## Matching a desired electron affinity within a set of films that contain oxygen

Among 9 films that contain oxygen, I looked for one with an electron affinity of 3.13 eV within 0.10 eV, calculating the electron affinity with revPBE in SIESTA 5.4.2 for one candidate at a time. For the geometries, I used structures relaxed beforehand with a different method, PBEsol. Earlier calculations provide the band gap for each of the candidates. These values are collected in the table below.

```
candidate        crystal structure                     film  band gap (eV)
ScZnAlO4(11-20)                R3m                    8.0 Å            3.4
Zr2SeO3(100)                     –  10 Å, Se at the surface            0.7
SnO2(001)                   rutile                    6.4 Å            0.8
Ga2O3(100)                    C2/m                   17.9 Å            2.3
InHO2(100)                  Pmn2_1                    4.9 Å            1.6
SiO2(10-10)                      –    7 Å, O at the surface            2.0
Si5S2O8(10-10)                   –    7 Å, S at the surface            1.3
Mg2CdO3(100)                  C2/m                   13.2 Å            1.9
CdTiO3(10-11)                  R-3                   17.3 Å            2.9
```

Among films that contain oxygen, a larger band gap has in earlier calculations mostly gone together with a smaller electron affinity, and I relied on this to choose the next candidate.

I started the search with Ga2O3(100), whose electron affinity came out as 4.53 eV. That is too high. Moving to a larger band gap, I calculated ScZnAlO4(11-20), whose band gap is 3.4 eV, and found 2.24 eV. A straight line through the last two results puts the target at a band gap of about 3.0 eV. Of the remaining candidates, CdTiO3(10-11) comes closest, at 2.9 eV, and it gave 2.86 eV. The search did not yield a crystal with the target value of 3.13 eV. From the trend in my results and the rule I followed, the band gap of such a crystal should lie between 2.3 eV and 2.9 eV, but no candidate that I have not yet computed falls there. The closest was CdTiO3(10-11), with 2.86 eV.